# Pressure as a handle on the lattice parameter c of CrFeB8 (C2/m)

So, for CrFeB8 (C2/m), we're looking for the pressure where the lattice parameter c comes out at 7.078 Å, within 0.003 Å. Each run is a PBE calculation in VASP. The runs available to us cover 0, 2, 4 and 8 GPa, and nothing in between.

First we try 0 GPa, which gives 7.096 Å.

Here is the reasoning. The value is too high, and pressure usually shortens the lattice parameters. Following that, we pick 2 GPa and get 7.080 Å. So we are within the tolerance of the target and can stop here.